## Finding the pressure that gives ZrHfCl8 (P2) a target minimum direct gap

Task: find the pressure at which the minimum direct gap of ZrHfCl8 (P2) reaches 2.828 eV, within 0.030 eV. Each run calculates the minimum direct gap with vdW-DF-cx in SIESTA. Each run must use one of the following settings: 0, 2, 4 and 8 GPa.

The search starts at 0 GPa with a result of 3.462 eV. Result of the first run, at the edge of the range: too high. The search therefore moves to the only side left and runs 2 GPa, obtaining 3.242 eV.

The last two runs give a linear estimate of about 5.8 GPa, so the next run is at 4 GPa, the nearest available setting. It gives 3.087 eV. Drawing a straight line through the last two runs puts the target at about 7.3 GPa. The run at 8 GPa, nearest to it, gives 2.845 eV. The target is met at 8 GPa, with 2.845 eV.